At which strain along [001] under uniaxial stress does RhSi (P2_1/c) reach a density of 8.154 g/cm³, within 0.009 g/cm³? This is answered with PBE calculations in VASP 6.6.1. Only the settings -3.6, -2.4, -1.2 and 0 % are available for calculation.

The search starts at −3.6 %, which gives 8.276 g/cm³.

The last result was too high. The relevant physical fact is that stretching a crystal usually lowers its density. Accordingly, −1.2 % was chosen next. This run gave 8.154 g/cm³.

This is within the tolerance. The search is complete.